This section searches 14 crystals that contain phosphorus for a band gap of 1.5 eV within 0.2 eV. Each candidate is calculated in turn with HSE06@PBE in GPAW. The crystal structures come from an earlier relaxation with PBEsol.

We start from the known mean atomic mass of the candidates, listed below.

| candidate | mean atomic mass (u) |
|---|---|
| Al2GaSb2P (P3m1) | 66 |
| Ga3BP4 (P-43m) | 43 |
| Al2GaP3 (Imm2) | 36 |
| Al6SbAs3P2 (Cm) | 48 |
| CsPH2O4 (P2_1/m) | 29 |
| Mg6AsP3 (R-3m) | 31 |
| BaLiP (P6_3/mmc) | 58 |
| AlGa5AsP5 (Cm) | 50 |
| Ba3P6N8O6 (P-3) | 35 |
| Ca3PN (Pm-3m) | 33 |
| Ga3In5P8 (C2) | 64 |
| Mg2Si2As3P (C2) | 45 |
| Li3PS4 (I-42m) | 23 |
| Al2GaP3 (P3m1) | 36 |

For crystals that contain phosphorus, earlier results link a higher mean atomic mass to a mostly smaller band gap, and the search relies on this link. Our first calculation, for CsPH2O4, gives a band gap of 7.2 eV. Since the result is too high, the next candidate has a higher mean atomic mass. We choose Al2GaSb2P (66 u) and obtain 0.7 eV. The result is too low. A lower mean atomic mass points to BaLiP, with 58 u, and the calculation gives 1.6 eV. The value lies within the tolerance, so this is the crystal in question and no further candidates need checking.